We search for the biaxial strain in the (0001) plane that gives NaRhO2 (R-3m) a volume per atom of 10.891 Å³ within 0.010 Å³. The volume per atom is calculated with PBEsol in VASP. Only the settings -0.75, 0, +0.75 and +1.5 % are available for calculation.

A first calculation at 0 % gives 10.713 Å³.

The search has so far given a value that is too low. We used the fact that stretching a crystal usually gives it more volume to choose the next setting. That setting is +0.75 %. The result is 10.801 Å³.

A straight line through the last two runs reaches the target at about +1.52 %. The nearest available setting is +1.5 %, which gives 10.890 Å³.

The target is met within the tolerance. The search ends with this run.